Crystals that contain germanium and the search for a wanted effective hole mass

This section searches 12 crystals that contain germanium for an effective hole mass of 0.256 mₑ, with a tolerance of 0.060 mₑ. We compute the effective hole mass of one candidate after another with PBE in SIESTA. A relaxation with r2SCAN precedes these calculations and fixes the crystal structures.

For each candidate, the band gap is already known from previous calculations. The table collects these values.

```
candidate         band gap (eV)
Zr3Ge3N8 (C2)             1.565
MgCdSiGeO6 (R3)           2.686
Si2GeSnO8 (Pm)            2.204
MgZrCdGeO6 (R3)           3.126
MgHfCdGeO6 (R3)           3.056
MgCdGeSnO6 (R3)           1.588
Si14GeSn (Cm)             0.297
TiGe3O8 (C2/m)            1.617
Hf3Ge3N8 (C2)             1.774
Si2GeSnO8 (Pmmm)          2.239
HfSi2GeO8 (Pmmm)          1.577
ZrHfGe2O6 (P4mm)          1.425
```

Earlier calculations on crystals that contain germanium reveal a trend: the crystals with a larger band gap mostly show a larger effective hole mass as well. The search follows this trend. For MgHfCdGeO6, our first candidate, the calculation yields 2.124 mₑ. We are above the target and move to Si14GeSn, whose band gap of 0.297 eV is smaller. This gives 0.217 mₑ. Here the result agrees with the target of 0.256 mₑ, which identifies this crystal as the one sought.